## Ag2PbO2 (C2/c): biaxial strain in the (001) plane required for a target volume per atom

The biaxial strain in the (001) plane is sought at which Ag2PbO2 (C2/c) has a volume per atom of 18.922 Å³, within 0.030 Å³, using calculations with CHGNet 0.3.0 in the chgnet package. Runs could be performed at -1.5, 0, +1.5 and +3 % and at no other settings.

At +1.5 %, the first run yields 18.730 Å³. Since stretching a crystal usually gives it more volume and the present value is too low, +3 % is the natural next setting. It yields 18.904 Å³. The result meets the target of 18.922 Å³ within the tolerance, so the search stops here.